Which of 8 crystals that contain oxygen has an effective electron mass of 0.352 mₑ, within 0.009 mₑ? The effective electron mass is calculated with r2SCAN+D4 in VASP, one candidate at a time. Geometries come from a prior relaxation with HSE06.

Earlier calculations give the band gap for each candidate, as follows.

| candidate | structure | band gap (eV) |
|---|---|---|
| GaInAg2O4 | P2/m | 0.8 |
| In2O3 | R-3c | 1.8 |
| Sr4Cu4Se2SOF4 | I4mm | 1.1 |
| GaAgO2 | R-3m | 1.1 |
| CaZnO2 | R-3m | 2.7 |
| GaInAg2O4 | P2/c | 0.8 |
| SrZnO2 | R-3m | 2.7 |
| InAgO2 | R-3m | 0.7 |

Within crystals that contain oxygen, earlier results show band gap and effective electron mass mostly rising together, a larger band gap with a larger effective electron mass. This guides the search.

Starting with SrZnO2 gives an effective electron mass of 0.539 mₑ. This is too high, so the next candidate has a smaller band gap: Sr4Cu4Se2SOF4, with 1.1 eV. It gives 0.357 mₑ. This meets the target within the tolerance, so the search ends here with this crystal.